## A search for a wanted Young's modulus among crystals of space group P4/mmm

The question is which of 12 crystals of space group P4/mmm has a Young's modulus of 111 GPa, within 10 GPa. The Young's modulus is calculated for one candidate at a time, with PET-OMAD-S in UPET 0.3.1. The following table lists the mean nearest-neighbour distance of the candidates. Each value is taken from earlier calculations.

```
candidate    mean nearest-neighbour distance (Å)
TaNbB2                                    2.2884
Zn2Sn2TeSe3                               2.8408
Pt8SiGe3                                  2.4860
NaLiAl2Se4                                2.6051
ZrNbC2                                    2.2713
VPt                                       2.6677
WMoSi4                                    2.5925
Cu2AgAu                                   2.6705
La6MgAl                                   3.4472
AlCuAgPt                                  2.6424
Ta3NbC4                                   2.2079
ZrNbCN                                    2.2365
```

Earlier results for crystals of space group P4/mmm help here. In them, mean nearest-neighbour distance and Young's modulus mostly move in opposite directions. The choice of candidate follows from this. The first candidate is La6MgAl. Its Young's modulus comes out at 35 GPa. The value is too low. We therefore choose a crystal with a smaller mean nearest-neighbour distance. That crystal is Zn2Sn2TeSe3, with 2.8408 Å. It gives 68 GPa. This result is too low. A crystal with a smaller mean nearest-neighbour distance is tried next. That is Cu2AgAu, with a mean nearest-neighbour distance of 2.6705 Å. It gives 110 GPa. This crystal meets the target within the tolerance. No further candidates are needed.